We want to find the pressure at which the band gap of Ca2ZnN2 (I4/mmm) comes to 0.481 eV, to within 0.020 eV, and use WC calculations in FLEUR for this purpose. The crystal structures used here had been relaxed beforehand with PBEsol. It is worth keeping in mind that the runs are limited to a fixed set of settings, namely 0, 4, 8 and 16 GPa.

A first calculation at 0 GPa yields 0.667 eV.

Since the first run, made at the end of the range, gave a value that was too high, every setting that could lower it lies on the same side. We take 4 GPa next and find 0.565 eV.

A linear estimate based on the last two runs places the target at roughly 7.3 GPa. At 8 GPa, the closest setting we can use, the result is 0.473 eV.

The value of 0.473 eV at 8 GPa lies within the tolerance, so the search is complete after three runs.